The question was which of 13 crystals of space group R3m comes to an elastic constant C44 of 18.32 GPa, within 2.00 GPa. I calculated the elastic constant C44 one candidate at a time with LDA in CP2K. The following table gives the volume per atom of all the candidates, as found in earlier calculations.

```
candidate  volume per atom (Å³)
In2GeTe3S                  26.4
Hg2TeS                     29.2
Cd2TeS                     28.8
Cd4HgTe5                   33.6
AlBP2                      15.5
Zn2TeS                     22.9
InBP2                      17.6
Cd2TeSe                    30.5
MgGeN2                     11.7
LaYGeI2                    32.9
MgHgS2                     23.6
SnPbSeS                    25.0
ZnCdTe2                    30.4
```

The choice was guided by earlier results for crystals of space group R3m, where those with a larger volume per atom mostly have a lower elastic constant C44.

To begin with I took AlBP2, which gave 65.48 GPa.

That is too high, so next I took a crystal with a larger volume per atom: Cd2TeSe, whose volume per atom is 30.5 Å³. It gave 13.28 GPa.

A linear estimate from the last two results gives a volume per atom of roughly 29.1 Å³, so I took Hg2TeS, the nearest of those left at 29.2 Å³, and got 10.76 GPa.

The rule of thumb failed for Hg2TeS, whose result lay further from the target, so the volume per atom alone does not settle it. The search continued from that point. To bring the value up, the next candidate needed a smaller volume per atom, so I took SnPbSeS (25.0 Å³), which gave 55.33 GPa.

The last two results, joined by a straight line, point to a volume per atom of about 28.5 Å³. Among the remaining crystals Cd2TeS is closest, with 28.8 Å³, and it gave 13.02 GPa.

On a straight line through the previous two points the target falls at a volume per atom of about 28.3 Å³. Taking the nearest candidate left, In2GeTe3S (26.4 Å³), gave 19.10 GPa.

That makes this crystal the one being looked for, and the search stops here.